The goal here is to find, among 11 crystals that contain zirconium, a crystal with a longitudinal speed of sound of 7.217 km/s, within 0.080 km/s. Each candidate is calculated separately with rigid-ion Morse in LAMMPS.

From earlier calculations, the candidates have the following values of mean nearest-neighbour distance.

```
candidate,structure,mean nearest-neighbour distance (Å)
Mg2ZrSiO6,R3,1.905
Zr3SnO8,R-3,2.090
Ba2ZrSnO6,P4/mmm,2.242
Sr2ZrSnO6,P4mm,2.214
ZrSi2O6,C2/c,1.649
ZrTiSiSnO8,P-1,1.891
ZrTiO4,R-3m,2.136
ZrGeO4,Cmmm,1.920
BaSrZrSnO6,P4/mmm,2.231
Zr2TiSiO8,C2/m,1.893
ZrGeO4,I4_1/amd,1.768
```

Among crystals that contain zirconium, earlier results suggest that the longitudinal speed of sound is mostly lower when the mean nearest-neighbour distance is larger. The search makes use of this trend.

For ZrTiO4, the first candidate, the calculated longitudinal speed of sound is 8.573 km/s. The value lies above the target. We therefore choose a crystal with a larger mean nearest-neighbour distance, namely Ba2ZrSnO6 (2.242 Å), which gives 6.657 km/s. Drawing a straight line through the previous two points, the target should be near a mean nearest-neighbour distance of 2.211 Å. The nearest remaining candidate is Sr2ZrSnO6, at 2.214 Å, which gives 7.217 km/s. This crystal is the one we were looking for, so the search ends after three runs.